# Volume per atom across crystals that contain sulfur: looking for a match to the target

We looked for a crystal among 14 crystals that contain sulfur whose volume per atom is 26.8 Å³, within 0.4 Å³, calculating one candidate at a time using LDA in VASP 6.6.1.

We already know the mean atomic mass for all candidates, as shown below.

| candidate | mean atomic mass (u) |
|---|---|
| HfS2 (fluorite) | 80.87 |
| FeCu2SnS4 (Fmm2) | 53.74 |
| In2TeS (Fmmm) | 97.32 |
| Al4TeSe2S (R3m) | 53.19 |
| Y4As2S3 (P-6m2) | 66.85 |
| NbVS4 (P-6m2) | 45.35 |
| Ga2CdS4 (I-4) | 54.30 |
| Zn5HgS6 (P3m1) | 59.99 |
| Ga2Ge2S5 (P-3m1) | 49.45 |
| Mg3SeS2 (P-3m1) | 36.00 |
| Cu2SnS3 (Cc) | 57.00 |
| RbTiSeS (Pmm2) | 61.09 |
| ScCdS2Cl (P2/m) | 51.39 |
| SiS2 (P4_2/nmc) | 30.74 |

Within crystals that contain sulfur, the mean atomic mass and the volume per atom have mostly risen together in earlier results: a higher mean atomic mass, a larger volume per atom. That helps decide where to look. The first candidate is Al4TeSe2S, whose volume per atom comes out at 24.5 Å³. Since the value is too low, the next candidate should have a higher mean atomic mass. That is Y4As2S3, at 66.85 u, and it yields 24.0 Å³. Here Y4As2S3 moved the result away from the target, against expectation from the rule of thumb. The mean atomic mass alone does not settle it, and we go on. Since the value is too low, the next candidate should have a higher mean atomic mass. That is HfS2, at 80.87 u, and it yields 19.0 Å³. The result for HfS2 moved away from the target, against the rule of thumb, so the mean atomic mass is not all that matters. The search continues. Since the value is too low, the next candidate should have a higher mean atomic mass. That is In2TeS, at 97.32 u, and it yields 26.8 Å³. That settles it. This crystal is the one looked for, after four runs in total.